# Finding the right biaxial strain in the (0001) plane for a chosen mean nearest-neighbour distance in SiGe (P-6m2)

Our target is a mean nearest-neighbour distance of 2.3981 Å for SiGe (P-6m2), within 0.0010 Å, and the setting to vary is the biaxial strain in the (0001) plane. Each run is a MACE-MPA-0 calculation in MACE. Only certain settings are open to the calculations here, namely -1.6, -0.8, 0, +0.8 and +1.6 %.

A first calculation at +1.6 % comes out at 2.4121 Å. Because stretching a crystal usually moves its atoms apart, a value that is too high points towards +0.8 %. Running that setting yields 2.4055 Å. If the last two results are joined by a straight line, the target lies at about -0.10 %. The nearest setting available, 0 %, gives 2.3987 Å. Close enough to the target of 2.3981 Å, that result ends the search.